## Finding the biaxial strain in the (0001) plane that gives NaLiNb2O6 (R3) a chosen density

We look for the biaxial strain in the (0001) plane at which NaLiNb2O6 (R3) has a density of 4.371 g/cm³. A result within 0.005 g/cm³ of this counts as a match. All runs use PBE in VASP. It helps to know from the start that runs are possible only at 0, +0.5, +1 and +1.5 % and at no setting in between.

Our first calculation is at 0 %, and the result is 4.402 g/cm³. At this point the result is too high. Here a basic fact helps us: stretching a crystal usually lowers its density. Following it, we choose +1 % for the next run and obtain 4.336 g/cm³.

The last two runs define a straight line, and that line reaches the target near +0.47 %. The closest setting on offer is +0.5 %. It gives 4.369 g/cm³. We have reached 4.371 g/cm³ within the tolerance, and the search ends here.